We have 14 crystals of three elements to choose from. We want one with an effective hole mass of 0.478 mₑ, give or take 0.030 mₑ. Each candidate is calculated in turn with PBE+D4 in CP2K.

Earlier calculations give the minimum direct gap of each candidate. Here they are.

```
candidate,structure,minimum direct gap (eV)
SbPO4,P2_1/m,4.06
Ga4AsP3,P-43m,1.25
Al3SbAs2,I-4m2,1.20
Al2SbAs,P3m1,0.34
In2SeS,P-6m2,0.37
Al3AsP2,I-4m2,1.90
KBiO2,R-3m,1.71
Al3SbAs2,Cm,0.77
MgHgS2,P-4m2,1.08
MgZn2Se3,I-4m2,1.59
La2Se2S,P-6m2,1.42
Al4BiSb3,P-4m2,1.11
Bi2SeO2,I4/mmm,1.49
MgZnSe2,R3m,1.54
```

We can lean on earlier results for crystals of three elements. In those, crystals with a larger minimum direct gap mostly had a larger effective hole mass. The choice follows this trend.

First candidate: Ga4AsP3. Its effective hole mass is 0.175 mₑ.

Too low. The next candidate should have a larger minimum direct gap. We choose KBiO2, whose minimum direct gap is 1.71 eV, and get 2.489 mₑ.

From the last two results, a straight line points to a minimum direct gap of roughly 1.31 eV. We take La2Se2S, with 1.42 eV, as the closest. It gives 0.365 mₑ.

Using a straight line through the last two results, we aim for a minimum direct gap near 1.44 eV. The best match left is Bi2SeO2, at 1.49 eV. It gives 0.490 mₑ.

It meets the target within the tolerance. We have found our crystal.